The target is a uniaxial stress of 3.093 GPa for FeNi (R-3m), with a tolerance of 0.300 GPa. The setting varied is the strain along [0001] under uniaxial stress. Each run uses MACE-MPA-0 in MACE 0.3.16. Only the settings -1, -0.5, +0.5 and +1 % were available for the runs.

The first run, at +0.5 %, gives 1.504 GPa.

The value obtained so far is too low. Since more stretching needs more tensile stress, the search moves to +1 %. This run gives 2.975 GPa.

The search stops here. The setting +1 % yields 2.975 GPa, meeting the target after two runs.